## Candidates among films with (101) faces that contain oxygen with a prescribed band gap

A crystal with a band gap of 3.55 eV, to within 0.10 eV, is to be found among 9 films with (101) faces that contain oxygen. Each candidate is calculated in turn with PBEsol in the unnamed plane-wave code. Listed below, for each candidate, is the mean nearest-neighbour distance as obtained in earlier calculations.

```
candidate      crystal structure                    film  mean nearest-neighbour distance (Å)
ZrSO(101)                 P4/nmm                   9.3 Å                                 2.26
SiO2(101)               P4_12_12                   4.1 Å                                 1.63
Y2BiO2(101)               I4/mmm                  11.1 Å                                 2.38
Ba3Lu2O6(101)             I4/mmm                  12.6 Å                                 2.23
BiVO4(101)                I4_1/a                  14.0 Å                                 1.80
ZrSiO4(101)               I4_1/a                  12.9 Å                                 1.72
HfGeO4(101)               I4_1/a                   8.8 Å                                 1.82
ZrO2(101)                      –  15 Å, O at the surface                                 2.07
Ge3S2O4(101)                   –   7 Å, S at the surface                                 1.95
```

The choice was guided by earlier results for films with (101) faces that contain oxygen, in which the band gap is mostly smaller where the mean nearest-neighbour distance is larger. BiVO4(101) is calculated first. A band gap of 2.28 eV is obtained. A crystal with a smaller mean nearest-neighbour distance is required, as the last value is too low. SiO2(101), whose mean nearest-neighbour distance is 1.63 Å, yields 5.51 eV. A straight line through the last two results puts the target at a mean nearest-neighbour distance of about 1.73 Å. Of the remaining candidates, ZrSiO4(101) comes closest (1.72 Å), and it gives 3.62 eV. The target 3.55 eV is thereby met, so this crystal was taken as the one looked for.